The task is to find the strain along [001] under uniaxial stress at which MnFeCo2Ni4 (Pmm2) has a volume per atom of 11.36 Å³, to within 0.01 Å³, using calculations with MEAM in LAMMPS. The set of possible settings is fixed: runs can be made at 0, +1.2, +2.4 and +3.6 %, but not at any other value.

We begin with a run at 0 %, which gives 11.28 Å³.

Our current result is too low, and we know that stretching a crystal usually gives it more volume. This tells us which side of the range to search, and the next run, with +2.4 %, gives 11.36 Å³.

At +2.4 % the result of 11.36 Å³ lies within the tolerance, and after two runs the search is complete.